The task is to find, among 14 crystals of 5 elements, one with a maximum zone-centre phonon frequency without LO shift within 50.0 cm⁻¹ of 458.4 cm⁻¹. Each candidate requires a separate PBEsol calculation in VASP.

Known volume per atom of the candidates (earlier calculations):

| candidate | volume per atom (Å³) |
|---|---|
| RbCaHfNbO6 (F-43m) | 13.23 |
| GaIn3Sb2AsP (Pmm2) | 29.09 |
| ZnCu2SiSeS3 (Cm) | 18.32 |
| RbBe2BO3F2 (R32) | 12.57 |
| SrLaTiAlO6 (F-43m) | 11.23 |
| ZnAu2SnSe3S (Cm) | 24.43 |
| BaSrHfTiO6 (F-43m) | 13.11 |
| SrZrTiPbO6 (F-43m) | 13.00 |
| Au2HgSiTe3S (Cm) | 27.52 |
| KPH2SO3 (Cm) | 14.14 |
| CsRbNaYCl6 (F-43m) | 29.84 |
| NaLiZrMoO6 (R3) | 11.64 |
| KCaCO3F (P-6m2) | 14.17 |
| NaCdCO3F (P-6m2) | 13.16 |

The choice is guided by earlier results for crystals of 5 elements, in which a larger volume per atom was mostly accompanied by a lower maximum zone-centre phonon frequency without LO shift. The first candidate is RbBe2BO3F2, with a maximum zone-centre phonon frequency without LO shift of 1290.7 cm⁻¹. The value is above the target, which calls for a larger volume per atom. ZnCu2SiSeS3, at 18.32 Å³, gives 484.3 cm⁻¹. This is the crystal sought. The search is complete after two runs.